## Surface energy of GePb (zinc blende) as a function of thickness of a film with (110) faces

At which thickness of a film with (110) faces does the surface energy of GePb (zinc blende) reach 0.491 J/m², to within 0.004 J/m²? Calculations with PBE in VASP answer this. The choice is restricted to 4.6, 6.8, 9.1 and 11.4 Å.

A first run is made at 9.1 Å. It gives 0.482 J/m². Too low. The direction is not yet known, so a second run is made at 4.6 Å. It gives 0.397 J/m². Wrong direction. The next run is at 11.4 Å, on the other side, and gives 0.491 J/m². That is within the tolerance, so the search ends here.